I look for the pressure at which the density of Ga2TeS (P4/mmm) comes to 6.097 g/cm³, within 0.020 g/cm³, using PET-OMAD-S in UPET. I can give results for 0, 1, 2, 3 and 4 GPa only, since these are the settings at which runs are possible.

The run at 4 GPa comes first and gives 6.180 g/cm³. The last result was too high. Since pressure raises the density, the target lies toward 2 GPa, and that run gave 6.020 g/cm³. A linear estimate gives about 3.0 GPa. The nearest setting to that is 3 GPa, where the result is 6.102 g/cm³. With this, the search is done. The result is within the tolerance, and it took three runs.